13 crystals that contain beryllium are candidates. Goal: maximum zone-centre phonon frequency without LO shift 474 cm⁻¹ within 20 cm⁻¹. The maximum zone-centre phonon frequency without LO shift of each is computed in turn with PET-OMat-S+D3(BJ) in UPET. Volume per atom from earlier calculations, by candidate:

| candidate | structure | volume per atom (Å³) |
|---|---|---|
| BaBeTe2 | P3m1 | 34.8 |
| BeGa2O4 | P2_1/m | 11.5 |
| Mg3BeTe4 | P-43m | 29.9 |
| Zn3BeSeS3 | R3m | 18.7 |
| Be2BiI | P3m1 | 25.2 |
| ZnBeSe2 | P3m1 | 19.6 |
| BeCdTeSe | Pmm2 | 24.8 |
| ZnBeTeSe | P3m1 | 22.2 |
| Be3HgSeS3 | P3m1 | 17.1 |
| BeMoO4 | F-43m | 19.8 |
| BeCd2Te2Se | P3m1 | 28.1 |
| Be2PI | P3m1 | 19.6 |
| MgZn3Be2Se6 | P31m | 21.0 |

For crystals that contain beryllium, earlier results indicate that maximum zone-centre phonon frequencies without LO shift mostly fall as volumes per atom rise. Candidates are chosen accordingly. Starting with Be3HgSeS3, the calculation gives 652 cm⁻¹. A candidate with a larger volume per atom should bring the value down. The next one is ZnBeTeSe, whose volume per atom is 22.2 Å³, and it gives 520 cm⁻¹. By a linear estimate from the last two results, the target lies at about 24.0 Å³ in volume per atom. Next is BeCdTeSe (24.8 Å³): 474 cm⁻¹. With a target of 474 cm⁻¹, this crystal meets the criterion, and no further crystals are needed.